# How the share of Zn replaced by Cd sets the density of Zn4SeS3 (Cm)

Using PBEsol in VASP 6.6.1, we will search for the share of Zn replaced by Cd at which the density of Zn4SeS3 (Cm) comes to 4.872 g/cm³, allowing a deviation of 0.030 g/cm³. You cannot pick any value you like here. Runs are possible at 0, 25, 50, 75 and 100 %, and at no other settings.

To begin, a run at 100 % yields 5.058 g/cm³. With the first run at the end of the range and its value too high, the settings on one side are all that is left. The run with 50 % gives 4.864 g/cm³. Here the result matches the target of 4.872 g/cm³ within the tolerance, and the search ends.